The task is to find, among 12 crystals that contain chlorine, one with a minimum direct gap of 5.3 eV, within 0.2 eV. Candidates are calculated one after another with revTPSS in VASP. Before these calculations, all structures were relaxed with a different method, PBE.

For all candidates, the mean atomic mass is known in advance:

```
candidate	structure	mean atomic mass (u)
BaHfNCl	R3m	91.32
LaClO	P4/nmm	63.45
LuY2ClO4	P4/mmm	56.53
LiAgBrCl	P4/mmm	57.54
NaBiCl2F2	P4mm	56.81
CsBa2AsCl2	P-6m2	92.23
KLaCl4	R-3m	53.30
CsLaCl4	R-3m	68.94
YClO	P4/nmm	46.79
Ca2ClF3	R3m	28.77
RbLaCl4	R-3m	61.03
BaSrCl2F2	Imma	55.64
```

For crystals that contain chlorine, earlier results suggest that the minimum direct gap is mostly smaller where the mean atomic mass is higher. We use this as a guide.

We start with CsLaCl4, which gives 4.4 eV. This is too low, so we move to a crystal with a lower mean atomic mass: RbLaCl4, with 61.03 u. It gives 4.4 eV. The result is too low. Going to a lower mean atomic mass leads us to KLaCl4 (mean atomic mass 53.30 u), with a result of 4.4 eV. The value is too low. YClO, whose mean atomic mass is lower at 46.79 u, comes next and gives 5.2 eV. The result is within the tolerance, so this is the crystal we were looking for.